A crystal with a band gap of 3.43 eV, within 0.05 eV, was sought among 8 crystals that contain zinc. The band gap was calculated for one candidate after another with HSE03 in VASP 6.6.1. The calculations were done on structures that had previously been relaxed with LDA.

Below, each candidate is given with its mean atomic mass, which was known in advance.

```
candidate           mean atomic mass (u)
V2ZnCdO7 (C2)                       35.6
Mg3Zn2CdSe6 (P3m1)                  65.8
Sr2ZnMoO6 (Fm-3m)                   43.3
ZnS (wurtzite)                      48.7
MgZnO2 (Cm)                         30.4
MgZn4CdSe6 (P3m1)                   72.7
Zn5CdSe6 (P3m1)                     76.1
Mg4ZnCdSe6 (P3m1)                   62.4
```

For crystals that contain zinc, a higher mean atomic mass has been found in earlier results to go mostly with a smaller band gap. The choice was guided by this.

1. The first calculation was done for Zn5CdSe6 and gave a band gap of 1.99 eV.
2. To bring the result up, V2ZnCdO7 was taken next, as its mean atomic mass of 35.6 u is lower. It gave 3.42 eV.

This lies within the tolerance, and the search was stopped after two runs, with this crystal as the result.